### Screening crystals that contain sulfur for a target effective hole mass

Search among 10 crystals that contain sulfur for an effective hole mass of 0.78 mₑ, tolerance 0.02 mₑ. Method: optB88-vdW in VASP 6.6.1, one candidate per run. Before these calculations, the structures were relaxed with PBEsol. From earlier calculations, the minimum direct gap of every candidate is known. It is listed below.

```
candidate   structure  minimum direct gap (eV)
MgCu2SnS4         I-4                    0.380
NaNbS2       P6_3/mmc                    1.430
Cu4SiCS6           C2                    0.827
VCu3S4          P-43m                    1.401
TaCu3S4         P-43m                    2.368
Mg2Cd2SO3      P4/mmm                    1.637
NbCu3S4         P-43m                    2.124
Mg3Te2S         P-3m1                    1.345
Li4SiCS6           C2                    1.572
Ge5Te2Se2S         Cm                    0.372
```

Earlier results on crystals that contain sulfur are used here. In that group, the effective hole mass is mostly larger where the minimum direct gap is larger.

We start with Ge5Te2Se2S. Result: 0.09 mₑ.

The value falls short. A crystal with a larger minimum direct gap should help. NbCu3S4, at 2.124 eV, gives 0.77 mₑ.

That matches the target of 0.78 mₑ. This is the crystal sought.